# The mean nearest-neighbour distance of crystals that contain cadmium: finding a suitable crystal

In this exercise, the mean nearest-neighbour distance of 9 crystals that contain cadmium is calculated candidate by candidate with PBEsol in VASP, until one is found at 1.89 Å within 0.05 Å. The table below gives the mean atomic mass of every candidate, which is known beforehand.

<table>
<tr><th>candidate</th><th>mean atomic mass (u)</th></tr>
<tr><td>ZnCdMo2O8 (P2)</td><td>41</td></tr>
<tr><td>Cd4TeS3 (Cm)</td><td>84</td></tr>
<tr><td>Al2CdSiO6 (P-6m2)</td><td>29</td></tr>
<tr><td>CdCu2GeS4 (I-42m)</td><td>55</td></tr>
<tr><td>Mg3Cd (P6_3/mmc)</td><td>46</td></tr>
<tr><td>Zn5Cd3 (Pmm2)</td><td>83</td></tr>
<tr><td>CdCu5 (P6/mmm)</td><td>72</td></tr>
<tr><td>Mg3Cd2O5 (I4/mmm)</td><td>38</td></tr>
<tr><td>KCdI2Br (P4/mmm)</td><td>97</td></tr>
</table>

Among crystals that contain cadmium, a higher mean atomic mass has mostly gone together with a larger mean nearest-neighbour distance in earlier results. We use this tendency to choose among the candidates. Starting with CdCu2GeS4, we obtain 2.29 Å. The result exceeds the target. We therefore turn to Mg3Cd2O5, whose mean atomic mass is lower at 38 u, and obtain 2.16 Å. Since the value is too high, the next candidate should have a lower mean atomic mass. We choose Al2CdSiO6 (29 u), which gives 1.85 Å. This meets the requirement, and the search is complete after three runs.